Picking a crystal from the crystals of space group R3c by its elastic constant C11

I am searching 15 crystals of space group R3c for an elastic constant C11 of 45.67 GPa, within 10.00 GPa, calculating one candidate at a time with PBEsol in VASP. I collected the formation energy of the candidates from earlier calculations:

| candidate | formation energy (eV/atom) |
|---|---|
| AlInS3 | -0.814 |
| LiTaO3 | -2.791 |
| NaNbO3 | -2.609 |
| LiTaSe3 | -0.765 |
| RuBiO3 | -1.036 |
| AlGaS3 | -0.834 |
| CdTiO3 | -2.334 |
| LiOsO3 | -1.407 |
| YInO3 | -2.642 |
| AlInSe3 | -0.622 |
| Au3PS3 | -0.049 |
| LiNbO3 | -2.679 |
| ZrCdO3 | -2.525 |
| NaBiO3 | -1.189 |
| Na3AsS3 | -0.848 |

Among crystals of space group R3c, a higher formation energy has mostly gone with a lower elastic constant C11 in earlier results, so I let that guide the choice.

First run: YInO3, with an elastic constant C11 of 260.32 GPa. Too high. I moved to AlInSe3, whose formation energy is higher (-0.622 eV/atom), and got 119.90 GPa. That is too high, so next is a crystal with a higher formation energy: Au3PS3, at -0.049 eV/atom. It gives 46.49 GPa. This is within tolerance, so the search ends here after three runs.